We want to find the pressure at which La2SO2 (P-3m1) has a mean nearest-neighbour distance of 2.5498 Å, within 0.0030 Å. The runs are done with PBE in CP2K 2026.2. Keep in mind that calculations are available only at 0, 2, 4, 6 and 8 GPa, so the answer has to be one of these settings.

At 0 GPa, the first calculation yields 2.5583 Å. So far the result is too high. Recall that pressure usually brings the atoms closer together. Following that, we try 2 GPa next and obtain 2.5484 Å. That is close enough to the target of 2.5498 Å, and the search ends after two runs.